For LaAlO3 (cubic perovskite), the strain along [110] under uniaxial stress is sought that brings the uniaxial stress to 9.5 GPa, within 1.0 GPa, using PBE+D3 calculations in SIESTA. Calculations are available only at -3, -1.5, +1.5 and +3 %.

The search starts at -3 %, which gives -11.7 GPa.

The value so far is too low. Since more stretching needs more tensile stress, the next run uses -1.5 %, which gives -5.6 GPa.

That moved toward the target but fell short, so the search continues to +3 %, which gives 9.7 GPa.

That result meets the target of 9.5 GPa within the tolerance. The search stops after three runs.

Between the runs, interpolation gives about +2.94 % for a value of exactly 9.5 GPa.